We want the biaxial strain in the (001) plane that brings the Fermi velocity of InSb (I-4m2) to 12.109 ×10⁵ m/s, allowing 0.007 ×10⁵ m/s either way. Calculations with PBE in GPAW 26.7.0 settle this. For the structures, we relied on a prior relaxation with PBEsol. Calculations are only available at the following settings: -0.8, 0, +0.8 and +1.6 %.

To begin with, we calculate at 0 % and get 12.088 ×10⁵ m/s. The result is too low, and with just one run the direction is unclear. We therefore try +1.6 %, which gives 11.894 ×10⁵ m/s. That moved away from the target. The next run is at −0.8 %, on the other side, and gives 12.106 ×10⁵ m/s. This meets the target of 12.109 ×10⁵ m/s within the tolerance, so no further runs are needed.